Selection of a crystal from crystals that contain magnesium by its transverse speed of sound

Target: a transverse speed of sound of 3.268 km/s, within 0.090 km/s. Candidates: 9 crystals that contain magnesium. Each is calculated in turn with PBEsol in VASP 6.6.1. The following table gives each candidate with its mean atomic mass, known beforehand.

| candidate | structure | mean atomic mass (u) |
|---|---|---|
| Mg2SiGeN4 | Pc | 26 |
| Mg2SiSnO6 | Cm | 29 |
| Mg8Ge3Sn | Pm-3m | 44 |
| CaMg3H8 | Immm | 10 |
| Rb2BaMgP2O8 | P-3m1 | 37 |
| Mg2AlCuTe4 | I-42m | 81 |
| MgZnO2 | R3m | 30 |
| MgSiO3 | R-3c | 20 |
| Mg2Cu | antifluorite | 37 |

Guide for the search: earlier results for crystals that contain magnesium. In these, the transverse speed of sound is mostly lower where the mean atomic mass is higher.

1. Run 1: Rb2BaMgP2O8. Result: 2.968 km/s.
2. The value lies below the target. So the next candidate should have a lower mean atomic mass. Mg2SiSnO6 is chosen, at 29 u. Its result is 3.300 km/s.

This crystal is the one sought. The search ends after two runs.